For SnS2 (single layer), the biaxial strain in its plane giving an ionisation energy of 6.85 eV (within 0.01 eV) is determined by PBEsol+D3(BJ) calculations in Quantum ESPRESSO. Only the settings 0, +1, +2 and +3 % are accessible to the calculations.

A first run at 0 % gives 6.70 eV.

With the value of the first run too low at the extreme setting, the search can proceed in one direction only. It continues with +1 %, giving 6.78 eV.

A straight line through the two latest results meets the target near +1.9 %, so +2 % is run next. It gives 6.86 eV.

The result is within tolerance, which ends the search after three runs.